Finding the biaxial strain in the (001) plane at which HfTiPb2O6 (I4/m) reaches a target minimum direct gap

The minimum direct gap of HfTiPb2O6 (I4/m) should come to 2.960 eV, within 0.007 eV. Calculations in VASP 6.6.1 with mBJ show at which biaxial strain in the (001) plane this happens. These calculations use structures relaxed earlier with PBE. Runs are possible only at -2.25, -1.5, -0.75 and 0 %.

Starting at 0 %, the calculation returns 3.107 eV. The opening run takes an extreme setting. Its value comes out too high, so only the settings on one side stay in play. Next is -1.5 %, which gives 3.013 eV.

By a straight line through the two latest runs, the target falls at about -2.35 %. The closest setting, -2.25 %, yields 2.959 eV. The result is close enough to the target of 2.960 eV. The search stops here.

The table below lists all runs in the order in which they were made.

```
strain (%),minimum direct gap (eV)
0,3.107
-1.5,3.013
-2.25,2.959
```